Calculations with PBEsol in ABINIT 10.8.3 determine which pressure brings the mean nearest-neighbour distance of MgGeO3 (R-3) to 1.872 Å, within 0.002 Å. Only the settings 0, 4, 8 and 12 GPa are accessible to the calculations.

Run 1 is made at 8 GPa. Result: 1.883 Å. With the result too high, the search turns to the side indicated by physics: pressure usually brings the atoms closer together. Accordingly, 12 GPa is run next and returns 1.873 Å. This is within the tolerance of the target, and the search stops after two runs.